## The strain along [010] under uniaxial stress that gives NaLaZn2Cd2P4 (Pm) a chosen mean nearest-neighbour distance

The task is to find a strain along [010] under uniaxial stress for NaLaZn2Cd2P4 (Pm). At that strain along [010] under uniaxial stress, the mean nearest-neighbour distance should be 2.591 Å, within 0.001 Å. Calculations with PBEsol in VASP 6.6.1 answer this. The settings at which a calculation may be performed are restricted to 0, +1, +2 and +3 %.

The first result is 2.579 Å. It comes from the run at 0 %.
So far the result was too low. It is known that stretching a crystal usually moves its atoms apart. That pointed to +1 % as the next setting. The run gave 2.585 Å.
Draw a straight line through the last two results. It meets the target near +2.0 %. The closest setting is +2 %, which gives 2.589 Å.
The last change helped but fell short. Continue in the same direction to +3 %. There the value is 2.591 Å.
The value is close enough to the target. No further runs are needed.